Target: a volume per atom of 16.263 Å³ for Li3Al2 (R-3m), within 0.050 Å³. The setting varied is biaxial strain in the (0001) plane, and each run is carried out with PBE in SIESTA 5.4.2. The permitted settings are fixed at 0, +1, +2 and +3 %, and no other values can be requested.

The search begins with a run at +3 %. The result is 17.223 Å³. Because stretching a crystal usually gives it more volume and the current value is too high, the workflow selects +2 % as the next setting. It returns 16.890 Å³. A straight line through the last two runs reaches the target at about +0.1 %. The nearest available setting is 0 %, which gives 16.251 Å³. That is within the tolerance of the target value, and no further runs are needed.